The question was at which share of I replaced by Cl the formation energy of RbAuI3 (C2/m) would reach −0.93 eV/atom, within 0.01 eV/atom, and we answered it with r2SCAN calculations in VASP 6.6.1. Only the settings 0, 16.7, 50, 83.3 and 100 % are admissible for the calculations.

We started at 16.7 % and got −0.98 eV/atom. The value was below the target, but a single point did not show the direction, so we tried 83.3 % next and got −1.17 eV/atom.

Since the last step made things worse, we switched to the other side with a run at 0 % and got −0.93 eV/atom. This result was close enough to the target of −0.93 eV/atom, and the search ended after three runs.

All of the runs from above are collected in the table below, first to last.

```json
[
  {"share replaced (%)": 16.7, "formation energy (eV/atom)": -0.98},
  {"share replaced (%)": 83.3, "formation energy (eV/atom)": -1.17},
  {"share replaced (%)": 0, "formation energy (eV/atom)": -0.93}
]
```